Tuning the elastic constant C11 of CuI (zinc blende) by pressure

The pressure is sought at which CuI (zinc blende) has an elastic constant C11 of 79.6 GPa, with a tolerance of 0.5 GPa. Calculations with LDA in VASP decide the question. The set of permitted settings is restricted to 0, 0.5, 1 and 2 GPa.

A first calculation at 0 GPa returns 70.5 GPa. With 0.5 GPa, the next run gives 72.9 GPa. This setting was chosen because the first run, made at the outermost available setting, gave a value below the target, which leaves settings on one side only. The linear estimate based on the last two runs is 1.90 GPa. At 2 GPa, the nearest setting available, the result is 79.6 GPa. The deviation from 79.6 GPa is within the tolerance. The search is complete after three runs.